# A screen of crystals that contain phosphorus by effective hole mass

The runs below search 14 crystals that contain phosphorus for one whose effective hole mass is 0.83 mₑ, allowing 0.01 mₑ either way. Each run covers one candidate and uses GLLB-SC in GPAW. The geometries were not relaxed with the method used for the values here, but with PBEsol.

Earlier calculations give the band gap for every candidate, as shown in the following table.

| candidate | band gap (eV) |
|---|---|
| Ca2PBr (R-3m) | 3.16 |
| Al2GaP3 (P3m1) | 2.67 |
| Mg2PI (R-3m) | 2.56 |
| Ca6AsPN2 (P4/mmm) | 2.33 |
| InP (wurtzite) | 1.57 |
| AlP (zinc blende) | 2.77 |
| Al2AsP (P3m1) | 2.94 |
| BaZn2P2 (P-3m1) | 1.19 |
| Mg3AsP (P-3m1) | 2.37 |
| Ga2InP3 (I-4m2) | 2.18 |
| Ca6SbPN2 (P4/mmm) | 1.95 |
| GaInP2 (R3m) | 1.48 |
| Ga3As2P (Pmm2) | 1.58 |
| Ga3AsP2 (Cc) | 2.29 |

Within crystals that contain phosphorus, previous results show a link between the two properties: a larger band gap mostly means a larger effective hole mass. The next candidate is chosen with this in mind. Mg2PI is calculated first, with a result of 0.44 mₑ. To bring the result up, the search picks a crystal with a larger band gap: Ca2PBr (3.16 eV). It gives 0.83 mₑ. It matches the target of 0.83 mₑ, so the search ends here.